Tuning the band gap of YAl2GaN4 (C2/m) by strain along [100] under uniaxial stress

The aim was to find the strain along [100] under uniaxial stress that brings the band gap of YAl2GaN4 (C2/m) to 1.758 eV, within 0.006 eV. I calculated it with LDA in GPAW. I had relaxed the crystal structures with r2SCAN before these calculations. I can only run the calculation at the following settings: -1, -0.5, 0, +0.5 and +1 %.

I started at 0 %, which gives 1.729 eV. Since the result is too low and one run cannot show the direction, I ran a second calculation at -1 %. The result is 1.783 eV.

A straight line through the last two runs reaches the target at about -0.54 %. The nearest setting available is -0.5 %, which gives 1.755 eV. That result lies close enough to the target of 1.758 eV, and the search stops after three runs.